**Finding a crystal with a given effective electron mass among crystals that contain nitrogen**

Goal: an effective electron mass of 0.427 mₑ (tolerance 0.006 mₑ) among 10 crystals that contain nitrogen. Method: GLLB-SC in GPAW 26.7.0, one candidate per run. The crystal structures were relaxed beforehand with PBEsol.

I start from the minimum direct gap of the candidates, which earlier calculations have already determined. The values are listed below.

```
candidate  structure  minimum direct gap (eV)
Al2GaN3           Cm                      5.2
Si2PbN4         Imma                      1.1
Ca3AsN         Pm-3m                      2.2
ZrSi5N8        F-43m                      5.9
GeSn5N8           Pm                      1.4
Si3Ge3N8          Cc                      5.3
BN          wurtzite                     10.9
YScGaN3         P3m1                      3.2
Hf3Ge3N8         P-6                      3.2
Al3InN4         P3m1                      2.7
```

Earlier results for crystals that contain nitrogen show that those with a larger minimum direct gap mostly have a larger effective electron mass. I use this to guide the choice.

Starting candidate: Ca3AsN, result 0.330 mₑ.

To bring the value up, I picked Al2GaN3, with a larger minimum direct gap (5.2 eV), and got 0.288 mₑ.

For Al2GaN3 the value moved the wrong way, so the minimum direct gap is only a rough guide. The search continued. Since the value falls short of the target, I took BN, whose minimum direct gap is larger at 10.9 eV. The result was 0.427 mₑ.

With this result inside the tolerance, I have found the crystal, after three runs.